I sought, among 12 crystals of three elements, a crystal with a maximum zone-centre phonon frequency without LO shift of 831.24 cm⁻¹ within 20.00 cm⁻¹. The maximum zone-centre phonon frequency without LO shift was computed with PET-OMAD-S in UPET, one candidate at a time. I list here the mean atomic mass of the candidates, a quantity already available for all of them.

| candidate | structure | mean atomic mass (u) |
|---|---|---|
| KCd4P3 | R-3m | 72.7 |
| Hf4AlC3 | P6_3/mmc | 97.1 |
| Si9GeC2 | Pm | 29.1 |
| YNi2Si2 | I4/mmm | 52.5 |
| YGa5N6 | P-3m1 | 43.5 |
| Zn2SeS | P-4m2 | 60.4 |
| ScGaSb2 | P3m1 | 89.5 |
| Hf5SiN8 | R-3m | 73.8 |
| InNiSb | half-Heusler | 98.4 |
| LaZnPt2 | P4/mmm | 148.6 |
| GaMo6Bi | Pm-3 | 106.8 |
| AlInSe3 | R-3 | 75.7 |

For crystals of three elements, previous results indicate that the maximum zone-centre phonon frequency without LO shift is mostly lower when the mean atomic mass is higher. This tells me which candidate to take next.

I began with Hf4AlC3, for which the maximum zone-centre phonon frequency without LO shift comes out as 627.05 cm⁻¹.

This is too low, so I turned to a crystal with a lower mean atomic mass: Hf5SiN8, whose mean atomic mass is 73.8 u. It gives 836.69 cm⁻¹.

The search is over: this is the crystal that meets the target of 831.24 cm⁻¹.